Adjusting the strain along [110] under uniaxial stress to set the volume per atom of HfZnCu2S4 (I-4)

Let us ask at what strain along [110] under uniaxial stress the volume per atom of HfZnCu2S4 (I-4) equals 19.248 Å³, allowing a tolerance of 0.007 Å³. The answer comes from calculations with PET-OMAD-S, made in UPET. We are restricted to the settings -1, 0, +1 and +2 %, since these are the only ones for which calculations can be run.

Starting at 0 %, we find 19.204 Å³. The value so far is too low. Since stretching a crystal usually gives it more volume, the next setting lies on the side that corrects this, and it is +1 %. It gives 19.247 Å³. The result meets the target of 19.248 Å³ within the tolerance, which ends the search after two runs.